Task: set the biaxial strain in the (100) plane so that the Fermi velocity of Ti2CoCu (P4/mmm) is 2.263 ×10⁵ m/s, within 0.006 ×10⁵ m/s. Method: PBE. Program: VASP 6.6.1. Only the settings -2, -1, 0, +1 and +2 % can be computed.

Run 1 is at 0 %. It gives 2.312 ×10⁵ m/s. Too high. With one run, the way to go is unclear. The second run, at +1 %, gives 2.283 ×10⁵ m/s. Drawing a straight line through the last two results points to about +1.7 %. The next run is at +2 %, the nearest possible. It gives 2.267 ×10⁵ m/s. The result is close enough to the target. No further run is needed.

The runs are collected in the table below. The order is that of execution.

| strain (%) | mean Fermi velocity (×10⁵ m/s) |
|---|---|
| 0 | 2.312 |
| 1 | 2.283 |
| 2 | 2.267 |